Search among crystals that contain aluminium for a set volume per atom

The aim is to find which of 13 crystals that contain aluminium has a volume per atom of 23.61 Å³, to within 0.70 Å³. The volume per atom is calculated for one candidate at a time with rev-vdW-DF2 in VASP 6.6.1.

Known values of mean atomic mass for the candidates are as follows.

| candidate | structure | mean atomic mass (u) |
|---|---|---|
| Ta2Al3Rh | P6_3/mmc | 91.0 |
| AlIn2B3As6 | P-6 | 61.5 |
| AlSiSe | R-3m | 44.7 |
| Al2NCl | Pmn2_1 | 25.9 |
| Al2Ge2S5 | P-3m1 | 39.9 |
| AlBAs2 | Pmma | 46.9 |
| Al4B4PN7 | Pmm2 | 17.5 |
| Al2B3PN4 | Cm | 17.3 |
| Ta2Al3Pt | P6_3/mmc | 106.3 |
| AlGaB2N4 | Imm2 | 21.8 |
| Al3B3SbN5 | P3m1 | 25.4 |
| AlTe | R-3m | 77.3 |
| Al2TeSe | P-6m2 | 65.1 |

For crystals that contain aluminium, previous results suggest that the volume per atom is mostly larger when the mean atomic mass is higher, and the candidates are chosen with this in mind. The first calculation, for AlBAs2, gives a volume per atom of 21.58 Å³. Too low, so AlIn2B3As6 is chosen next for its higher mean atomic mass of 61.5 u. Its result is 23.00 Å³. This is the crystal being sought, so the search ends here.